The aim is to identify the biaxial strain in the (100) plane for which AlGa2P3 (Cmc2_1) exhibits a volume per atom of 20.939 Å³ within 0.040 Å³. The calculations employ PBEsol as implemented in VASP 6.6.1. In the present work, only the settings 0, +0.8, +1.6 and +2.4 % were accessible to calculation.

We begin at 0 %, which gives 20.210 Å³. The value obtained so far is too low. Since stretching a crystal usually gives it more volume, the next run used +1.6 %, which gave 20.677 Å³. A linear estimate from the last two runs gives about +2.50 %. The nearest setting that can be used is +2.4 %, yielding 20.924 Å³. This value lies within the tolerance, and the search therefore ends after three runs.